Finding the biaxial strain in the (0001) plane that gives Al3InO6 (R3) a chosen in-plane stress

The question here is at which biaxial strain in the (0001) plane the in-plane stress of Al3InO6 (R3) reaches -11.08 GPa, within 1.00 GPa. We answer it with PBEsol calculations in ABINIT. The available settings are limited to -2, -1, +1 and +2 %.

The first calculation is done at +1 %. It comes out at 4.83 GPa. Our current value is too high, and more stretching needs more tensile stress. The search therefore moves to -1 %, which gives -5.17 GPa. The last two runs, joined by a straight line, put the target at roughly -2.2 %. At -2 %, the closest setting to that, the result is -10.68 GPa. This is close enough to the target, and no further runs are needed.